Which of the crystals of three elements meets the volume per atom target

This search goes through 17 crystals of three elements, one at a time, until one shows a volume per atom of 26.002 Å³ within 0.500 Å³. Method: PBE+D3(BJ) in VASP. The table gives the mean atomic mass of each candidate, known in advance.

| candidate | mean atomic mass (u) |
|---|---|
| LiBiI4 (C2/m) | 121 |
| AgSbCl4 (P-1) | 62 |
| NbPtS4 (C2/m) | 69 |
| ReMo2S6 (P3m1) | 63 |
| B7SbN8 (Imm2) | 19 |
| Sc2Br3F3 (R3) | 48 |
| LiInCl4 (R-3m) | 44 |
| AlInSe3 (Cm) | 76 |
| GaTlSe2 (P-6m2) | 108 |
| Sb8Te3Se9 (Pm) | 103 |
| VSbSe4 (P3m1) | 81 |
| Si2Se3S (Cm) | 54 |
| Ti2NbSe6 (C2/m) | 74 |
| Sn2CO2 (I-4m2) | 56 |
| In2PTe (Imma) | 97 |
| AsHSe3 (R-3) | 63 |
| W2TeS3 (Pmc2_1) | 99 |

Guide for the choice: in earlier results for crystals of three elements, mean atomic mass and volume per atom mostly rise together, a higher mean atomic mass with a larger volume per atom.

First candidate: Sc2Br3F3, with a volume per atom of 23.048 Å³. That is below the target, so the next candidate should have a higher mean atomic mass: AgSbCl4, whose mean atomic mass is 62 u. It gives 24.729 Å³. A linear estimate from the last two results points to a mean atomic mass near 73 u. The closest remaining candidate is Ti2NbSe6, at 74 u, which gives 20.589 Å³. Ti2NbSe6 breaks the rule of thumb: its result lies further from the target. The mean atomic mass does not settle everything, and the search continues. Since the value is too low, In2PTe is tried next for its higher mean atomic mass of 97 u. It gives 25.884 Å³. Close enough to 26.002 Å³, so this crystal is the one looked for.